The target was an electron affinity of 3.19 eV, within 0.03 eV, for MgO (rock salt), to be reached by choosing the thickness of a film with (110) faces. The calculations were done with PBE in Quantum ESPRESSO. No runs were possible at settings other than 4.5, 10.5, 16.5 and 22.5 Å.

The first calculation was done at 16.5 Å and gave 2.54 eV. The value fell short of the target, and one run alone gave no direction. A run at 4.5 Å followed and gave 3.20 eV. This met the target within the tolerance. In all, two runs were made.